### Identifying a crystal with the target effective electron mass among crystals of space group I-42m

Which of 10 crystals of space group I-42m has an effective electron mass of 0.048 mₑ within 0.008 mₑ? The effective electron mass is calculated with PBEsol in the unnamed plane-wave code, one candidate at a time.

The band gap of each candidate, known from earlier calculations, is listed below.

| candidate | band gap (eV) |
|---|---|
| Be2InCuS4 | 1.632 |
| Mg2ZnHgTe4 | 1.013 |
| Mg2AlAgSe4 | 1.733 |
| Ba6SiSnO10 | 1.853 |
| Mg2GaAgS4 | 2.039 |
| Mg2ZnHgS4 | 1.694 |
| ScAl2BiO6 | 2.651 |
| ZnGa2SiAs4 | 0.771 |
| MgCd2HgS4 | 1.124 |
| Ca2AlAgS4 | 1.937 |

The choice uses the trend found earlier for crystals of space group I-42m: a larger band gap mostly comes with a larger effective electron mass.

The search begins with ScAl2BiO6, with an effective electron mass of 0.309 mₑ. This is too high, so a crystal with a smaller band gap follows: Be2InCuS4 (1.632 eV), which gives 0.257 mₑ. A smaller band gap should lower the result, so ZnGa2SiAs4 (0.771 eV) is calculated next, giving 0.051 mₑ. This result is within tolerance of the target, so this is the crystal sought.